Screening crystals that contain sulfur by minimum direct gap

We look for a crystal with a minimum direct gap of 2.69 eV, within 0.06 eV. There are 16 crystals that contain sulfur to choose from. Each candidate is calculated on its own, with PW91 in FLEUR. The structures used here come from an earlier relaxation with PBE, which is another method. The table below lists the known mean atomic mass of each candidate.

```
candidate     structure  mean atomic mass (u)
KSbS2              R-3m                 56.24
CaPbS2           P4/mmm                 77.85
ZnS              P6_3mc                 48.72
SrLi4S2Br2       P4/mmm                 37.70
SnS2              Fd-3m                 60.94
CdS         zinc blende                 72.23
ZnS           NiAs type                 48.72
Zn2SeS            P-4m2                 60.45
ZnCdSeS            P3m1                 72.21
CdSnSeS            Pmm2                 85.54
Zn3CdS4            P3m1                 54.60
ZnS         zinc blende                 48.72
ZnCd2S3            P3m1                 64.40
Pb2TeS           P4/mmm                143.51
KBiS2              R-3m                 78.05
ZnS            wurtzite                 48.72
```

Among crystals that contain sulfur, the minimum direct gap is mostly smaller where the mean atomic mass is higher. This is known from earlier results. We choose candidates with it in mind.

For Pb2TeS, the first candidate, the minimum direct gap is 0.15 eV. Too low. We move to a lower mean atomic mass and choose ZnS (P6_3mc), whose mean atomic mass is 48.72 u. The result is 2.01 eV. This falls short. We try SrLi4S2Br2, with a lower mean atomic mass of 37.70 u. It gives 2.67 eV. So this crystal is the one we wanted. We stop.